Target: a volume per atom of 24.45 Å³ for Si5GeSn2 (Cm), within 0.01 Å³. Setting to vary: strain along [001] under uniaxial stress. Each value is calculated with GFN1-xTB in tblite 0.8.0. The available settings are 0, +0.8, +1.6 and +2.4 %. No other values can be run.

First run: 0 %. Result: 24.30 Å³. We try +0.8 % next, because the value is too low and stretching a crystal usually gives it more volume. The run gives 24.38 Å³. Draw a straight line through the last two points. It hits the target near +1.50 %. The next run is at +1.6 % and gives 24.45 Å³. This meets the target of 24.45 Å³. The search took three runs.